**Searching crystals that contain oxygen for one with the wanted refractive index**

To find a crystal with a refractive index of 1.941 (within 0.030) among 11 crystals that contain oxygen, I ran r2SCAN+D3(BJ)-ATM calculations in the unnamed code, one candidate after another. From earlier calculations, the band gap of each candidate is as follows:

| candidate | band gap (eV) |
|---|---|
| GaCuO2 (R-3m) | 1.3 |
| ZnSiO3 (R3c) | 4.6 |
| K2BrClO6 (R3m) | 4.8 |
| SrCaTi2O6 (R3) | 4.1 |
| ZnSnO3 (R3c) | 2.0 |
| LiScO2 (P6_3/mmc) | 4.4 |
| ZnGeO3 (R-3) | 3.2 |
| YAuO2 (R-3m) | 3.0 |
| Ca2H3NO6 (P-62m) | 3.4 |
| Si3GeO8 (P1) | 5.8 |
| MgGeO3 (R-3) | 4.9 |

Past results for crystals that contain oxygen show the band gap and refractive index moving in opposite directions for the most part, with a larger band gap generally meaning a lower refractive index. That shaped the order of the search.

The first candidate was ZnSnO3, with a refractive index of 2.075.

Being above the target, this pointed towards a larger band gap, so I took YAuO2 next, with a band gap of 3.0 eV, and got 2.269.

The result for YAuO2 moved away from the target, against the rule of thumb, so the band gap is clearly not all that counts. Since the result is above the target, I picked ZnSiO3, whose band gap is larger, at 4.6 eV. It came out at 1.928.

This crystal fits the target, so no further candidates needed checking.